Our task is to find, among 10 crystals that contain silicon, a crystal whose formation energy is −2.86 eV/atom, within 0.09 eV/atom. Each candidate is calculated in turn with PBEsol+D3(BJ), using SIESTA 5.4.2.

Below is the volume per atom of each candidate, taken from earlier calculations.

| candidate | volume per atom (Å³) |
|---|---|
| SiC (zinc blende) | 10.3 |
| Si3GeO8 (Cmmm) | 8.2 |
| MgSiP2 (I-42d) | 20.4 |
| SiO2 (rutile) | 7.8 |
| BaSi6N8 (Imm2) | 11.8 |
| SiC (P6_3mc) | 10.3 |
| SnSiO4 (Pmmm) | 10.2 |
| SnSiO4 (Pmn2_1) | 10.0 |
| CaSi6N8 (Imm2) | 11.5 |
| ZnSiO3 (R-3) | 8.9 |

Among crystals that contain silicon, a larger volume per atom has mostly gone together with a higher formation energy in earlier results, and this guides our choice.

We begin with MgSiP2, for which the calculation gives −0.37 eV/atom.

This is too high, so we turn to a crystal with a smaller volume per atom: CaSi6N8, whose volume per atom is 11.5 Å³. It gives −1.42 eV/atom.

The result is above the target. We therefore try Si3GeO8, with a smaller volume per atom of 8.2 Å³, and obtain −2.57 eV/atom.

Since we are above the target, we choose a crystal with a smaller volume per atom. SiO2, at 7.8 Å³, gives −2.88 eV/atom.

This is the crystal we were looking for, and the search ends here after four runs.